For 13 films with (110) faces that contain oxygen, the ionisation energy is not yet known. The crystal that reaches 7.353 eV, within 0.100 eV, is located by calculating the candidates successively with HSE06 in the unnamed plane-wave code.

The table below gives, for each candidate, the mean nearest-neighbour distance obtained in earlier calculations.

```
candidate      crystal structure    film  mean nearest-neighbour distance (Å)
Ca2Ge3O8(110)               C2/m  10.3 Å                                1.870
ZrO2(110)                 P2_1/c   7.3 Å                                2.014
ZnMoO4(110)                 P2/c  10.8 Å                                1.809
Sr2SnO4(110)                Cmce   5.2 Å                                2.112
LaNbO4(110)                 C2/c  14.6 Å                                1.944
Ba2Sn3O8(110)               C2/m   5.7 Å                                2.101
YTaO4(110)                  C2/c   4.7 Å                                1.928
TiO2(110)                   Pbcn   7.0 Å                                1.813
Ti3Pb2O8(110)               C2/m  10.6 Å                                1.928
SiO2(110)                 rutile   8.9 Å                                1.725
AlWO4(110)                  C2/m   4.8 Å                                1.823
MoO2(110)               fluorite   8.7 Å                                2.051
Mg2V2O7(110)                C2/m  15.1 Å                                1.755
```

The choice follows a trend seen in earlier results for films with (110) faces that contain oxygen, in which a larger mean nearest-neighbour distance mostly goes with a lower ionisation energy. The first calculation concerns Mg2V2O7(110), and the result is 8.547 eV. The value lies above the target. The search therefore turns to Ca2Ge3O8(110), whose mean nearest-neighbour distance of 1.870 Å is larger, and obtains 7.686 eV. A larger mean nearest-neighbour distance is called for, as the last value was too high. For YTaO4(110), with a mean nearest-neighbour distance of 1.928 Å, the calculation gives 7.364 eV. Its value lies within the tolerance, and this crystal is accordingly the one that was sought. The search required three runs.